For MoSi2 (I4/mmm), the density depends on the pressure. Runs with PBE in the unnamed plane-wave code find the pressure that gives 6.15 g/cm³, within 0.01 g/cm³. The available settings are -2, -1, 0, 0.3, 0.7, 5, 7.5 and 10 GPa. No other setting can be run.

The search starts at 0 GPa. The result is 6.20 g/cm³.
The value is too high. We know that pressure raises the density. So we move to −1 GPa. The result is 6.17 g/cm³.
From the last two runs, a straight line puts the target at about −1.67 GPa. At −2 GPa, the closest setting, the run gives 6.14 g/cm³.
This is close enough. The search stops.